### The volume per atom of Y2GaInO6 (P-6m2) as a function of the biaxial strain in the (10-10) plane

This search aims to find the biaxial strain in the (10-10) plane at which Y2GaInO6 (P-6m2) attains a volume per atom of 13.739 Å³, to within 0.010 Å³, using SevenNet-0 calculations in SevenNet. Only the settings -1, -0.5, 0, +0.5 and +1 % were available for the calculations, and any answer must be drawn from them.

We begin at +1 %, which yields 13.869 Å³. The value so far was too high. Because stretching a crystal usually gives it more volume, the next run used +0.5 %, which gave 13.806 Å³.

From the last two runs, a linear estimate puts the target at roughly -0.03 %. At 0 %, the closest setting available, the result is 13.744 Å³. This lies within the tolerance, so the search ends here.

The following table summarizes each of the runs described above, listed in the order they were made.

| strain (%) | volume per atom (Å³) |
|---|---|
| 1 | 13.869 |
| 0.5 | 13.806 |
| 0 | 13.744 |